Screening of crystals that contain oxygen for a target mean nearest-neighbour distance

To identify which of 12 crystals that contain oxygen reaches a mean nearest-neighbour distance of 2.0139 Å within 0.0100 Å, the mean nearest-neighbour distance is calculated candidate by candidate with MACE-MPA-0 as implemented in MACE.

The following table gives the mean atomic mass of every candidate, which is known in advance.

<table>
<tr><th>candidate</th><th>mean atomic mass (u)</th></tr>
<tr><td>LaBi2BrO4 (P4/mmm)</td><td>87.6</td></tr>
<tr><td>La2HfPbO6 (R-3)</td><td>76.0</td></tr>
<tr><td>Li4Ta3NbO12 (R3)</td><td>42.8</td></tr>
<tr><td>NaGaO2 (Pna2_1)</td><td>31.2</td></tr>
<tr><td>GaIn3O6 (R-3)</td><td>51.0</td></tr>
<tr><td>TiSnS2O2 (Cmmm)</td><td>43.8</td></tr>
<tr><td>Sr3Ru2SnO9 (P4/mmm)</td><td>48.5</td></tr>
<tr><td>CrBi2O6 (I-42m)</td><td>62.9</td></tr>
<tr><td>K2HfPbO4 (P-3m1)</td><td>66.0</td></tr>
<tr><td>CaZr2PbO6 (Cmmm)</td><td>52.6</td></tr>
<tr><td>CdCuGeO4 (Pmc2_1)</td><td>44.7</td></tr>
<tr><td>Sr2SiGeO6 (Fm-3m)</td><td>37.2</td></tr>
</table>

The choice of candidates was guided by earlier results for crystals that contain oxygen, according to which those with a higher mean atomic mass mostly show a larger mean nearest-neighbour distance.

Calculation of CaZr2PbO6 as the first candidate yields 2.2080 Å. To lower the result, a crystal with a lower mean atomic mass is selected: NaGaO2 (31.2 u). Its calculation yields 1.9802 Å. A straight line through the last two results places the target at a mean atomic mass of about 34.4 u. Of the remaining candidates, Sr2SiGeO6 comes nearest (37.2 u) and gives 2.0105 Å. This crystal is therefore the one that was sought, and the search was concluded after three runs.